Searching among crystals that contain mercury for a given formation energy

The question is which of 10 crystals that contain mercury has a formation energy of −1.651 eV/atom to within 0.020 eV/atom. The formation energy is obtained candidate by candidate from PBEsol calculations in GPAW.

The mean atomic mass is already known for every candidate and is listed below:

```
candidate   structure  mean atomic mass (u)
LiHg2Bi       Heusler                   154
Zn4HgSe2S3         Cm                    72
KHgAs          P6_3mc                   105
Ag2HgSi         F-43m                   111
Mg4CdHgAs4         Pm                    71
ZnCd2HgS4        P3m1                    77
Zn3CdHgTe5         Cc                   115
CdHg2Te2S        P3m1                   133
HgSnPbS3         I4mm                   104
HgSiO3           C2/m                    55
```

Among crystals that contain mercury, a higher mean atomic mass has mostly gone together with a higher formation energy in earlier results. This trend, which we apply only within crystals that contain mercury, guides our choice.

Zn3CdHgTe5 is calculated first, and its formation energy is −0.343 eV/atom. That is too high, so the next candidate should have a lower mean atomic mass: Mg4CdHgAs4, with 71 u, which gives −0.393 eV/atom. The value is too high. A lower mean atomic mass should help, so we take HgSiO3, whose mean atomic mass is 55 u, and obtain −1.640 eV/atom. We have therefore found the crystal in question and can stop here.